An electron affinity of 5.62 eV, within 0.20 eV, is to be found among 12 films that contain oxygen. Calculations with PBEsol+D3 in GPAW are carried out for one candidate at a time. The crystal structures had been relaxed beforehand with PBE. The band gap of each candidate is known from earlier calculations and is listed in the table below.

```json
[
  {"candidate": "GeO2(001)", "crystal structure": "Pa-3", "film": "9.5 Å", "band gap (eV)": 1.958},
  {"candidate": "LiO(11-20)", "crystal structure": "P6_3/mmc", "film": "7.9 Å", "band gap (eV)": 1.832},
  {"candidate": "InCuO2(11-20)", "crystal structure": "R-3m", "film": "10.1 Å", "band gap (eV)": 0.197},
  {"candidate": "SiO2(110)", "crystal structure": "C222_1", "film": "4.4 Å", "band gap (eV)": 5.787},
  {"candidate": "LiBO2(110)", "crystal structure": "I-42d", "film": "7.4 Å", "band gap (eV)": 5.747},
  {"candidate": "LiAlO2(001)", "crystal structure": "P4_12_12", "film": "6.3 Å", "band gap (eV)": 3.802},
  {"candidate": "SnSiO4(010)", "crystal structure": "Cmmm", "film": "9.8 Å", "band gap (eV)": 1.221},
  {"candidate": "Al2O3(0001)", "crystal structure": "R-3c", "film": "4.4 Å", "band gap (eV)": 3.408},
  {"candidate": "ZnSnO3(001)", "crystal structure": "C2/m", "film": "18.0 Å", "band gap (eV)": 1.115},
  {"candidate": "Li2O(111)", "crystal structure": "antifluorite", "film": "13.4 Å", "band gap (eV)": 3.023},
  {"candidate": "GeSnO4(110)", "crystal structure": "I4_1md", "film": "9.4 Å", "band gap (eV)": 1.453},
  {"candidate": "SiGeO4(001)", "crystal structure": "P2_1/c", "film": "9.4 Å", "band gap (eV)": 2.456}
]
```

The selection makes use of the observation, from earlier results for films that contain oxygen, that a larger band gap is mostly accompanied by a smaller electron affinity.

1. The search begins with SiGeO4(001), and its electron affinity is found to be 4.50 eV.
2. To raise the result, a crystal with a smaller band gap is required, and SnSiO4(010), with 1.221 eV, is selected. It gives 5.84 eV.
3. A straight line through the last two results places the target at a band gap of about 1.424 eV. Of the candidates left, GeSnO4(110) comes nearest, with 1.453 eV, and it gives 6.52 eV.
4. The result obtained for GeSnO4(110) does not follow the expected trend and moves away from the target. Hence the band gap is not all that counts, and additional candidates are calculated. Since the value exceeds the target, a candidate with a larger band gap is chosen, namely GeO2(001) (1.958 eV). The calculation yields 5.61 eV.

This crystal meets the target of 5.62 eV within the tolerance and is thus the one that was sought. The search required four runs.